# Solution: the biaxial strain in the (001) plane needed for a given mean nearest-neighbour distance of ZnO (zinc blende)

The task is to find the biaxial strain in the (001) plane at which ZnO (zinc blende) has a mean nearest-neighbour distance of 1.9897 Å, to within 0.0006 Å. The mean nearest-neighbour distance is calculated with PET-OMat-S+D3(BJ) in UPET 0.3.1. We are restricted to runs at -1.2, 0, +1.2 and +2.4 %.

Starting at -1.2 %, we obtain 1.9858 Å. It is known that stretching a crystal usually moves its atoms apart. Since the value so far is too low, this points the search toward 0 %, and that setting gives 1.9896 Å. This meets the target of 1.9897 Å within the tolerance, and the search ends.